The target for CuS (P6_3mc) is a volume per atom of 17.47 Å³, within 0.03 Å³. The setting to find is the biaxial strain in the (0001) plane, and HSE06 calculations in the unnamed plane-wave code are used for it. The choice is limited to -2.4, -1.2, 0, +1.2 and +2.4 %. Settings in between can't be run.

We start at -1.2 % and get 17.30 Å³. So far the result is too low. We know that stretching a crystal usually gives it more volume. That points to +1.2 %, which gives 17.63 Å³.

The last two runs, joined by a straight line, point to about 0.0 %. So the next run is at 0 %, the nearest setting available, and it gives 17.46 Å³. This meets the target, and we stop.